The search covers 10 films that contain iodine and seeks a surface energy of 0.07 J/m², within 0.01 J/m², using r2SCAN in the unnamed plane-wave code for one candidate after another.

The table below lists the mean nearest-neighbour distance for each candidate, taken from earlier calculations.

```
candidate       crystal structure    film  mean nearest-neighbour distance (Å)
NaIO4(001)                 I4_1/a   5.7 Å                               1.8811
AgBiAsI(11-20)                R3m   6.2 Å                               2.7377
SrBiIO2(100)                 Cmcm  11.7 Å                               2.4489
TlPbI3(110)                  Cmcm   8.7 Å                               3.1239
CuI(110)              zinc blende  19.0 Å                               2.5764
Rb2SiI5Br(100)               I4mm  11.8 Å                               2.8662
CsIBr2(11-20)                R-3m   6.4 Å                               2.9688
CuAgI2(11-20)                P3m1  10.8 Å                               2.6237
AgIO4(001)                 I4_1/a   5.8 Å                               1.8904
BiSb2I2Br(100)               P2_1   8.7 Å                               2.8204
```

Among films that contain iodine, a larger mean nearest-neighbour distance mostly goes with a lower surface energy, according to earlier results. The search uses this to choose candidates.

Starting with BiSb2I2Br(100), the search obtains 0.02 J/m². The value is too low, so CuAgI2(11-20), with a smaller mean nearest-neighbour distance of 2.6237 Å, comes next and gives 0.07 J/m². With this match, the search concludes after two runs.